### The strain along [0001] under uniaxial stress at which LaYGa2O6 (R32) reaches a target band gap

At which strain along [0001] under uniaxial stress does the band gap of LaYGa2O6 (R32) come to 3.78 eV, within 0.01 eV? Calculations with PBE in CP2K 2026.2 are used to answer this. All crystal structures were relaxed beforehand with PBEsol. Calculations are available only at the following settings: -1, 0, +1 and +2 %.

Starting at 0 %, the result is 3.86 eV. Too high so far. To find out which way to move, a second run is made at +1 %, and it yields 3.82 eV. The last two runs, joined by a straight line, point to about +2.0 %. The nearest setting that can be used is +2 %, giving 3.78 eV. This value is acceptable, being within the tolerance, and the search concludes with three runs in all.